### Picking a crystal with a set longitudinal speed of sound from crystals that contain tin

Among 10 crystals that contain tin, which one reaches a longitudinal speed of sound of 3.73 km/s, within 0.20 km/s? Candidates are calculated one by one with MACE-MPA-0 in MACE. From earlier calculations, the mean nearest-neighbour distance of each candidate is already known:

| candidate | structure | mean nearest-neighbour distance (Å) |
|---|---|---|
| Ti2GeSnO8 | Cmm2 | 1.9460 |
| Mn2ReSnC | P4/mmm | 2.1614 |
| SiGeSn2O8 | P2/m | 1.8998 |
| ZrGe2SnO8 | P-1 | 1.9330 |
| Ca2SnPBr3 | P4/mmm | 2.9287 |
| GeSnO3 | Cm | 1.9101 |
| BaSr2Sn3O9 | Cmmm | 2.2228 |
| Si7Ge7SnC | R3m | 2.2825 |
| Si5SnC6 | R3 | 1.9212 |
| Mn3Fe3GeSn | P-6m2 | 2.5444 |

For crystals that contain tin, earlier results suggest that a larger mean nearest-neighbour distance usually comes with a lower longitudinal speed of sound, so the choice follows that trend.

1. A first run on BaSr2Sn3O9 yields 6.25 km/s.
2. To bring the value down, Mn3Fe3GeSn is next, as its mean nearest-neighbour distance is larger (2.5444 Å). The result is 4.29 km/s.
3. With the last result too high, Ca2SnPBr3 follows (mean nearest-neighbour distance 2.9287 Å, which is larger), and it gives 3.80 km/s.

With that, the search is over, since this crystal meets the target within tolerance.